At which pressure does the density of TaRu2 (P6_422) reach 14.18 g/cm³, within 0.01 g/cm³? I answered this with r2SCAN calculations in VASP. Runs are possible at 0, 2, 4 and 6 GPa and at no other settings.

I started at 0 GPa, which gives 13.88 g/cm³. The result so far is too low. Since pressure raises the density, I moved to 4 GPa, which gives 14.09 g/cm³.

A straight line through the last two runs reaches the target at about 5.7 GPa. The nearest setting available is 6 GPa, which gives 14.18 g/cm³. This meets the target of 14.18 g/cm³ within the tolerance, and I stopped after three runs.